A value of the pressure is looked for at which the lattice parameter b of SiGeO4 (Cmmm) lies within 0.004 Å of 6.129 Å. The calculations are done in VASP with PBE. For this question, the settings at which runs can be carried out are 0, 2, 4, 6 and 8 GPa, and no others.

To begin with, a calculation is made at 0 GPa. It gives 6.202 Å.

The result obtained so far is too high. This can be corrected by using the fact that pressure usually shortens the lattice parameters. On that basis 4 GPa is chosen, giving 6.156 Å.

A linear estimate from the last two runs puts the target at about 6.3 GPa. Since the nearest setting that can be used is 6 GPa, the next run is made there. It gives 6.136 Å.

The last step went in the right direction but not far enough. The next run is therefore made further on, at 8 GPa, and gives 6.117 Å.

For the target of 6.129 Å, the two neighbouring settings 6 GPa and 8 GPa bracket the value, but each misses it by more than the tolerance. The closest result is therefore taken: 6.136 Å, obtained with 6 GPa. A linear estimate places the target at about 6.7 GPa.